This memo sets out a search among 8 crystals of space group R-3m for a volume per atom of 38.3 Å³ within 0.3 Å³, calculating one candidate at a time with SevenNet-l3i5 in SevenNet 0.13.0.

The following table gives the known mean atomic mass for every candidate.

```json
[
  {"candidate": "ScNbC2", "mean atomic mass (u)": 40},
  {"candidate": "KBiO2", "mean atomic mass (u)": 70},
  {"candidate": "NiO", "mean atomic mass (u)": 37},
  {"candidate": "Sc3AlN4", "mean atomic mass (u)": 27},
  {"candidate": "Rb2Pb3Bi", "mean atomic mass (u)": 167},
  {"candidate": "NbW", "mean atomic mass (u)": 138},
  {"candidate": "CoPtO2", "mean atomic mass (u)": 72},
  {"candidate": "Rh3Ge2Se2", "mean atomic mass (u)": 87}
]
```

In crystals of space group R-3m, earlier calculations show the volume per atom tending to be larger when the mean atomic mass is higher. Candidates are chosen with this in mind. Starting with NiO, the volume per atom comes out at 9.4 Å³. Next comes Rb2Pb3Bi, chosen for its higher mean atomic mass of 167 u because the last result was too low, and it yields 38.2 Å³. That is within tolerance. Rb2Pb3Bi gives 38.2 Å³ against a target of 38.3 Å³, found in two runs.